Of 12 films that contain iron, one is sought whose net spin moment per atom comes to 2.18 μB, within 0.05 μB. Each candidate is calculated in turn with PBE in CP2K. The crystal structures were relaxed with PBEsol beforehand.

Each candidate's density of states near the Fermi level, as found in earlier calculations, appears in the table below.

<table>
<tr><th>candidate</th><th>crystal structure</th><th>film</th><th>DOS within 0.2 eV of the Fermi level (states/eV per atom)</th></tr>
<tr><td>Fe3Ge(111)</td><td>Cu3Au type</td><td>4.2 Å</td><td>1.037</td></tr>
<tr><td>Fe6AuPt(111)</td><td>–</td><td>8 Å, Au at the surface</td><td>1.086</td></tr>
<tr><td>Al2Fe3Co5(110)</td><td>–</td><td>10 Å, Al at the surface</td><td>0.494</td></tr>
<tr><td>FeCo(010)</td><td>–</td><td>10 Å, Fe at the surface</td><td>0.837</td></tr>
<tr><td>GaFe3(110)</td><td>Fm-3m</td><td>4.0 Å</td><td>0.954</td></tr>
<tr><td>Al2Fe3Ni5(101)</td><td>–</td><td>10 Å, Al at the surface</td><td>0.640</td></tr>
<tr><td>MnFe3B4(001)</td><td>–</td><td>8 Å, Mn at the surface</td><td>0.560</td></tr>
<tr><td>FeNi(110)</td><td>P4/mmm</td><td>7.0 Å</td><td>1.012</td></tr>
<tr><td>FeNi3Pt(100)</td><td>–</td><td>7 Å, Pt at the surface</td><td>1.062</td></tr>
<tr><td>Fe3Pt(111)</td><td>Cu3Au type</td><td>8.5 Å</td><td>1.123</td></tr>
<tr><td>FePt(110)</td><td>–</td><td>11 Å, Fe at the surface</td><td>0.853</td></tr>
<tr><td>Ga2Fe5B3(001)</td><td>–</td><td>7 Å, Ga at the surface</td><td>0.615</td></tr>
</table>

For films that contain iron, earlier results link a higher density of states near the Fermi level to a larger net spin moment per atom in most cases. The choice of the next candidate follows this trend.

Starting with Ga2Fe5B3(001), the result is 0.72 μB.

Too low, so the search moves to a higher density of states near the Fermi level. The choice is Fe3Pt(111), with 1.123 states/eV per atom, which gives 2.20 μB.

The result lies within the tolerance, so this crystal is the one sought. The search took two runs.